A search among crystals that contain aluminium for a chosen effective hole mass

The task: among 10 crystals that contain aluminium, find one with an effective hole mass of 0.45 mₑ, within 0.02 mₑ. Each candidate is calculated in turn with PBEsol in Quantum ESPRESSO 7.5. From earlier calculations, we already have the band gap for each candidate:

```
candidate,structure,band gap (eV)
Al4In3As4P3,R3m,0.774
La2ScAlO6,Cm,3.117
Al5GaSb2P4,Cm,0.604
Al4P3N,P-43m,0.439
YSc4AlIn2N8,Pm,0.850
Al5In2Sb5P2,Cm,0.384
Al2InB2N5,R3m,0.927
Al2In5N7,C2,0.525
Zn2AlCuS4,I-42m,1.670
AlGa4InP6,Cm,1.238
```

Among crystals that contain aluminium, a larger band gap mostly goes with a larger effective hole mass. Earlier results show this. We use it to pick the next candidate. First up: Al2InB2N5, with an effective hole mass of 0.68 mₑ. Too high. We move to a smaller band gap and pick Al5GaSb2P4 (0.604 eV). The result is 0.28 mₑ. By a straight line through the last two points, the target needs a band gap near 0.741 eV. Al4In3As4P3 is closest, at 0.774 eV, and gives 0.22 mₑ. The result for Al4In3As4P3 moved away from the target. The rule of thumb failed here. Band gap is not all that counts. The search goes on. Since the result was below the target, I moved to a larger band gap and took YSc4AlIn2N8 (0.850 eV). This gave 0.46 mₑ. Close enough. This is the crystal with a result near 0.45 mₑ, and no more candidates are needed.